Finding the share of P replaced by As at which In2SbP (P3m1) reaches a set mean nearest-neighbour distance

The mean nearest-neighbour distance of In2SbP (P3m1) should reach 2.6684 Å within 0.0030 Å. The share of P replaced by As is varied to find the point. Method: PBE, program: the unnamed code. The choice is limited to 0, 33.3, 66.7 and 100 %. Runs at other settings are not possible.

Run 1, at 100 %: 2.7328 Å. Run one was at an extreme setting. The value was above the target. Only one direction is left to search. 66.7 % was tried next. Result: 2.6927 Å. A straight line through the last two runs reaches the target at about 47 %. The nearest available setting is 33.3 %. It gives 2.6766 Å. The value moved toward the target but did not reach it. 0 %, further on, gives 2.6612 Å. 0 % and 33.3 % are adjacent settings. Their results bracket the target of 2.6684 Å. Neither lies within the tolerance. The nearer one is 0 %, giving 2.6612 Å. The target would be reached at about 16 % on a straight line between them.